Picking a crystal from crystals of space group P-6m2 by its maximum zone-centre phonon frequency without LO shift

Which of 10 crystals of space group P-6m2 had a maximum zone-centre phonon frequency without LO shift of 150 cm⁻¹, within 20 cm⁻¹? To find out, we calculated the maximum zone-centre phonon frequency without LO shift of one candidate at a time, using r2SCAN in the unnamed code. The following table shows the volume per atom for each candidate, taken from earlier calculations.

| candidate | volume per atom (Å³) |
|---|---|
| Ag3Rh | 16.256 |
| Mo2SbP | 16.835 |
| TaPbSe2 | 24.481 |
| TiTaSi2 | 15.337 |
| TiCo6Mo | 11.134 |
| W2SiB | 12.992 |
| CuIr3 | 13.731 |
| RuMoGe | 14.487 |
| Nb2VCN2 | 10.325 |
| RbSn2AsBr2 | 32.379 |

Among crystals of space group P-6m2, a larger volume per atom had mostly gone together with a lower maximum zone-centre phonon frequency without LO shift in earlier results. This pattern helped us decide which candidate to try.

1. As the first candidate we took W2SiB. The result was 689 cm⁻¹.
2. This was too high, so next we chose a crystal with a larger volume per atom: RbSn2AsBr2, whose volume per atom is 32.379 Å³. It gave 159 cm⁻¹.

This crystal met the target of 150 cm⁻¹ within the tolerance, so we stopped.